The question was at which pressure the minimum direct gap of HfWO5 (Pmn2_1) would reach 0.92 eV, within 0.01 eV, and we answered it with PBE calculations in GPAW. Only the settings 0, 2.5, 5 and 10 GPa are admissible for the calculations.

To begin with we ran at 0 GPa, and the result was 0.95 eV.

That first run, at the outermost setting, gave a value that was too high. Nothing lay past it, so we went the other way to 2.5 GPa, and the result was 0.92 eV. That landed within the tolerance, which ended the search.